Search for a target density of states near the Fermi level among crystals that contain scandium

The question was which of 9 crystals that contain scandium had a density of states near the Fermi level of 0.29 states/eV per atom, within 0.04 states/eV per atom. I calculated the density of states near the Fermi level for one candidate at a time with RPBE in SIESTA 5.4.2. The table below lists the volume per atom of each candidate, taken from earlier calculations.

| candidate | structure | volume per atom (Å³) |
|---|---|---|
| Sc6BiSb | P-6m2 | 24.04 |
| ScCd | CsCl type | 22.84 |
| ScB2 | P6/mmm | 10.18 |
| La3ScN | Pm-3m | 28.68 |
| Ca2ScAuO4 | P4/mmm | 14.73 |
| ScAl | CsCl type | 19.72 |
| ScAg | CsCl type | 20.91 |
| ScCu | CsCl type | 17.65 |
| ScSi | Cmcm | 18.49 |

In earlier results for crystals that contain scandium, the density of states near the Fermi level was mostly higher when the volume per atom was larger, which I used to pick the next candidate. The first candidate was ScSi, and its density of states near the Fermi level came out as 0.53 states/eV per atom. That was too high, so I took a crystal with a smaller volume per atom next: Ca2ScAuO4, with a volume per atom of 14.73 Å³. It gave 0.27 states/eV per atom. Ca2ScAuO4 met the target with 0.27 states/eV per atom, after two runs.